Crystals of space group C2/m: screening by density

This record asks which of 10 crystals of space group C2/m has a density of 3.6 g/cm³, to within 0.2 g/cm³. The density is calculated for one candidate at a time with PBE in VASP. The candidates and their previously known mean atomic mass are listed here.

| candidate | mean atomic mass (u) |
|---|---|
| Nb2PdSe4 | 87 |
| Si5Ge2 | 41 |
| Nb | 93 |
| Ge4Bi2O | 103 |
| TiTe2 | 101 |
| Ca | 40 |
| Fe | 56 |
| BeTeS4 | 44 |
| MoBr6 | 82 |
| Hf2TaN4 | 85 |

The choice was guided by earlier results for crystals of space group C2/m: where the mean atomic mass is higher, the density is mostly higher as well.

A first calculation for Fe returns 8.4 g/cm³. As the result exceeds the target, the next candidate has a lower mean atomic mass. Ca (40 u) yields 1.6 g/cm³. Taking the last two results as points on a straight line places the target at a mean atomic mass near 45 u. With 44 u, BeTeS4 is the nearest remaining candidate. It gives 3.6 g/cm³. The search ends with this crystal, whose result is within the tolerance.